We search 11 crystals that contain magnesium for a Young's modulus of 114 GPa, within 4 GPa, calculating one candidate at a time with SevenNet-0 in SevenNet.

Each candidate has already had its formation energy calculated, and these earlier results are summarised below.

| candidate | formation energy (eV/atom) |
|---|---|
| MgHfTiO5 (Amm2) | −3.184 |
| MgZn3Cd2O6 (C2) | −1.499 |
| Mg5CuO6 (Cm) | −2.291 |
| MgGa2Se4 (I-4) | −0.798 |
| Mg3TeSeS (P3m1) | −1.154 |
| MgZrNi2Sb2 (R3m) | −0.592 |
| MgZr4ZnO10 (Amm2) | −3.006 |
| MgTiO3 (C2/m) | −2.949 |
| MgCd4HgSe3S3 (Cm) | −0.660 |
| Mg2HgTe2Se (P3m1) | −0.719 |
| CaMgRh4O8 (F-43m) | −1.321 |

Since earlier results for crystals that contain magnesium show that a higher formation energy mostly comes with a lower Young's modulus, we choose the next candidate with this in mind.

The search starts with Mg3TeSeS, for which the result is 48 GPa. The value is too low. A lower formation energy should help, so we take MgTiO3, whose formation energy is −2.949 eV/atom, and obtain 129 GPa. That is too high, so the next candidate should have a higher formation energy: Mg5CuO6, with −2.291 eV/atom, which gives 113 GPa. This crystal satisfies the target of 114 GPa, which ends the search.